Which of these 11 films with (100) faces that contain oxygen has an electron affinity of 6.5 eV, give or take 0.1 eV? We go through them one by one, computing the electron affinity with HSEsol in VASP. All crystal structures had been relaxed with PBEsol before these calculations were run.

To start with, this is the band gap of each candidate from earlier calculations:

| candidate | crystal structure | film | band gap (eV) |
|---|---|---|---|
| MgHfTiO5(100) | C2/m | 10.0 Å | 4.170 |
| HfTiO4(100) | C2 | 7.3 Å | 4.692 |
| TiSiO4(100) | Cmmm | 9.4 Å | 2.170 |
| TiO2(100) | Pbcn | 9.1 Å | 3.913 |
| Mg2Si2SO5(100) | – | 12 Å, S at the surface | 3.682 |
| Ti4SeO7(100) | – | 12 Å, Se at the surface | 2.214 |
| HfO2(100) | – | 7 Å, O at the surface | 5.289 |
| ZrO2(100) | – | 7 Å, O at the surface | 4.984 |
| Mg2Si2SeO5(100) | – | 12 Å, Se at the surface | 1.803 |
| ZrTiO4(100) | I-4m2 | 7.8 Å | 4.570 |
| Al2O3(100) | C2/m | 11.5 Å | 6.144 |

Among earlier results for films with (100) faces that contain oxygen, those with a larger band gap mostly have a smaller electron affinity, so that is what guides the choice here.

The first calculation is for Al2O3(100), and the result is 2.1 eV. Since that is too low, TiSiO4(100), with a smaller band gap of 2.170 eV, is next. Result: 6.5 eV. With that result, close to 6.5 eV, this crystal is the one the search was looking for.